### Finding the thickness of a film with (100) faces at which SiO2 (rutile) reaches a target electron affinity

At which thickness of a film with (100) faces does the electron affinity of SiO2 (rutile) reach 3.990 eV, within 0.010 eV? Calculations with PBEsol in VASP answer this. Runs can only be done at 4.2, 6.3, 8.4 and 10.5 Å. Nothing in between is available.

Starting at 8.4 Å, the calculation returns 4.041 eV.

This is too high, and a single run does not show which way to go. A second run at 10.5 Å gives 3.985 eV. That is close enough to the target of 3.990 eV, so the search stops here after two runs.